The question is which pressure gives Cd5Te3Se2 (I-4m2) a change in volume per atom of -5.37 %, to within 0.40 %. I answered it with PBE calculations in VASP. Runs are only available at 1, 2, 3 and 4 GPa.

I started at 2 GPa and got -4.50 %. That is too high, and one run doesn't tell which way to go, so I tried 4 GPa: -8.07 %. With the target between the runs at 2 GPa and 4 GPa, the next run is at 3 GPa, giving -6.38 %. Neither 2 GPa nor 3 GPa gets within the tolerance of the target, although -5.37 % lies between their results and no setting exists between them. 2 GPa is closest with -4.50 %, and interpolating between the two gives about 2.5 GPa.